Choice of biaxial strain in the (0001) plane for a required effective hole mass in WMoSe2S2 (P3m1)

For WMoSe2S2 (P3m1), which biaxial strain in the (0001) plane gives an effective hole mass of 0.84 mₑ within 0.01 mₑ? Calculations with vdW-DF-C09 in SIESTA 5.4.2 answer this. All geometries come from a prior relaxation with PBE+D3(BJ). The run grid is fixed at -0.75, 0, +0.75 and +1.5 %. Points between these settings cannot be run.

At 0 %, the first calculation gives 0.77 mₑ. Too low. The direction is not yet known. A probe at +0.75 % gives 0.73 mₑ. A straight line through the last two runs reaches the target at about −1.31 %. The nearest available setting is −0.75 %. It gives 0.83 mₑ. This is within the tolerance. The search ends after three runs.